Suppose we need the volume per atom of BP (zinc blende) to be 10.7 Å³, within 0.1 Å³. Calculations with PET-MAD-S 1.6 in UPET tell us which pressure achieves this. Calculations are available only at the following settings: 0, 5, 10 and 20 GPa.

Starting at 0 GPa, the result is 11.7 Å³.

The value so far is too high. Since pressure lowers the volume per atom, the next setting to try is 10 GPa, which gives 11.1 Å³.

The last two runs, joined by a straight line, suggest about 16.7 GPa. We therefore try 20 GPa, the nearest available setting, which gives 10.6 Å³.

This is close enough to 10.7 Å³ to end the search, which took three runs in total.